The question addressed was which of 14 crystals that contain nitrogen would have an effective hole mass of 0.346 mₑ with a tolerance of 0.020 mₑ. Calculations with PBE in Quantum ESPRESSO were performed on one candidate at a time.

Previously calculated values of the minimum direct gap for the candidates were as follows.

| candidate | structure | minimum direct gap (eV) |
|---|---|---|
| Sc2AlInN4 | Pmmm | 0.9 |
| InBN2 | Cm | 0.8 |
| AlGaInN3 | Cc | 1.6 |
| Sc3Al3In2N8 | Cm | 1.9 |
| Sc2Al2InN5 | R-3m | 1.7 |
| YSc3Al2N6 | Cm | 0.8 |
| LiPN2 | I-42d | 4.6 |
| Ga6AsN5 | P31m | 0.8 |
| InAlN2 | P4/mmm | 2.1 |
| Ga2B3PN4 | Imm2 | 1.0 |
| NbNO | I4_1md | 1.5 |
| YAlGa4N6 | P3m1 | 1.8 |
| Sc5Ga2N7 | R-3m | 1.4 |
| YSc4AlN6 | C2 | 1.1 |

For crystals that contain nitrogen, previous results indicated that the minimum direct gap and the effective hole mass mostly rose together, those with a larger minimum direct gap having a larger effective hole mass. This informed the selection.

YSc4AlN6 was calculated first, and its effective hole mass was found to be 0.389 mₑ. The value lay above the target, so the search moved to a smaller minimum direct gap. For Sc2AlInN4, with 0.9 eV, the calculation gave 0.339 mₑ. This crystal satisfied the requirement of 0.346 mₑ, and the search closed after two runs.